The task is to find a crystal with a minimum optical phonon frequency of 189 cm⁻¹ among 10 crystals of two elements. A result within 4 cm⁻¹ counts. We run PBE in the unnamed code, one candidate at a time.

Earlier calculations give the bulk modulus of each candidate. They are listed below.

| candidate | structure | bulk modulus (GPa) |
|---|---|---|
| FePd3 | Pmmm | 168.3 |
| B2Te5 | I4/m | 17.9 |
| Fe4C | Pm-3m | 221.7 |
| SiO2 | P3_121 | 31.1 |
| NbP | I4_1md | 187.6 |
| NbIr3 | Cu3Au type | 314.6 |
| ZrSi2 | Fddd | 131.1 |
| CoSi | P2_13 | 219.2 |
| SiO2 | rutile | 268.1 |
| RuP2 | Pnnm | 188.9 |

For crystals of two elements, past results show a trend. When the bulk modulus is higher, the minimum optical phonon frequency is mostly higher as well. We let this guide the search.

Our first calculation is for NbP. It gives 179 cm⁻¹. With the result below the target, the search moved to CoSi, whose bulk modulus is higher at 219.2 GPa, and obtained 185 cm⁻¹. This crystal is the one we were looking for.